The task is to set the biaxial strain in the (001) plane so that the volume per atom of ZrTaPb2O6 (P4/mmm) is 13.58 Å³, give or take 0.02 Å³. We use PBEsol calculations in Quantum ESPRESSO 7.5. Only the following settings are possible for the runs: -2.25, -1.5, -0.75 and 0 %.

The first run is at 0 %. It gives 13.72 Å³.

It is known that stretching a crystal usually gives it more volume. The current value is too high, so the next setting was -0.75 %. This run gave 13.57 Å³.

So the target of 13.58 Å³ is met within the tolerance. It took two runs.

Between the runs, interpolation gives about -0.700 % for exactly 13.58 Å³.